## Pressure as a control on the volume per atom of TiRu (CsCl type)

We ask at which pressure the volume per atom of TiRu (CsCl type) reaches 14.287 Å³, within 0.020 Å³, and answer with r2SCAN calculations in VASP. Runs are available at 0, 2, 4 and 6 GPa and at no other setting.

The first run, at 0 GPa, gives 14.461 Å³. With the value too high, the study turns to the side that the physics favours, because pressure lowers the volume per atom. It runs 4 GPa and obtains 14.219 Å³.

The last two runs define a straight line that hits the target at about 2.9 GPa. We calculate at the nearest available setting, 2 GPa, which gives 14.337 Å³. No available setting meets the tolerance. The neighbouring settings 2 GPa and 4 GPa bracket the target of 14.287 Å³, yet both miss it. Of the two, 2 GPa comes closest at 14.337 Å³. Linear interpolation places the target at about 2.8 GPa.